Which of the tin-doped crystals that contain germanium has the change in volume per atom we want

We have 10 tin-doped crystals that contain germanium and want the one whose change in volume per atom is 1.21 %, within 0.10 %. Each candidate gets its own SevenNet-l3i5 calculation in SevenNet, one after another.

To start with, this is the distance to the site's neighbours of each candidate from earlier calculations:

```
candidate   crystal structure                      defect  mean distance to neighbours (Å)
Ag2GeS3                Cmc2_1  Sn-doped, cell of 36 atoms                            2.448
Si3Ge3N8                   Pm  Sn-doped, cell of 28 atoms                            2.005
Sc2Ge2O7                 C2/m  Sn-doped, cell of 33 atoms                            1.966
Si3Ge9N16                  P1  Sn-doped, cell of 28 atoms                            2.021
MgCoGeO4                 Imma  Sn-doped, cell of 28 atoms                            2.089
NiPdGe                 P4/nmm  Sn-doped, cell of 24 atoms                            2.634
Li2GePbSe4                I-4  Sn-doped, cell of 32 atoms                            2.966
Ge                   P6_3/mmc  Sn-doped, cell of 36 atoms                            2.653
GeSe2                   I-42d  Sn-doped, cell of 48 atoms                            2.932
PtGe                     Pnma  Sn-doped, cell of 32 atoms                            2.729
```

Earlier results for tin-doped crystals that contain germanium show that a larger distance to the site's neighbours mostly goes with a smaller change in volume per atom, and we use that to pick the next candidate. The first candidate is Sn-doped GeSe2, with a change in volume per atom of -0.79 %. We're below the target, so we pick Sn-doped NiPdGe, whose distance to the site's neighbours of 2.634 Å is smaller. That gives 2.25 %. Drawing a straight line through the last two points, the target should sit near a distance to the site's neighbours of 2.736 Å. The closest remaining candidate is Sn-doped PtGe, at 2.729 Å, which gives 1.26 %. That matches the target of 1.21 %, so this is the crystal the search was after.